The aim was to find, among 11 crystals that contain magnesium, a crystal with a band gap of 2.9 eV within 0.2 eV. Calculations used PBE in CP2K, one candidate after another.

We list below the mean nearest-neighbour distance of each candidate. The values come from earlier calculations.

```
candidate,mean nearest-neighbour distance (Å)
Mg3Se2S (I-4m2),2.5585
MgZnF4 (I4_1/amd),2.1889
MgSb2O6 (P4_2/mnm),2.0514
MgSn5As4 (P-42m),2.8936
Mg3Sn (Cu3Au type),3.2242
Mg2TiSnO6 (R3),1.9958
Li2MgPbAsPO8 (P3),1.8038
MgCdS2 (R-3m),2.6834
Mg2ZrSiO6 (R3),1.8971
MgPb2SeS2 (I4/mmm),2.7379
MgO (P4_2/mnm),1.9828
```

For crystals that contain magnesium, earlier results show that the band gap is mostly smaller where the mean nearest-neighbour distance is larger. The search made use of this.

The first candidate is MgPb2SeS2. Its band gap is 1.0 eV.

To raise the result, we chose MgSb2O6, whose mean nearest-neighbour distance is smaller (2.0514 Å). This gives 0.4 eV.

The result for MgSb2O6 moved away from the target, against the rule of thumb. The mean nearest-neighbour distance is not all that counts. To raise the result, we chose Li2MgPbAsPO8, whose mean nearest-neighbour distance is smaller (1.8038 Å). This gives 4.0 eV.

The linear estimate for the mean nearest-neighbour distance is 1.8795 Å. Among those left, Mg2ZrSiO6 is closest, at 1.8971 Å. Its value is 4.6 eV.

The result for Mg2ZrSiO6 runs against the expected trend. So the mean nearest-neighbour distance does not fully determine the outcome. To lower the result, we chose Mg2TiSnO6, whose mean nearest-neighbour distance is larger (1.9958 Å). This gives 2.9 eV.

The result is within the tolerance, so the search ends with this crystal after five runs.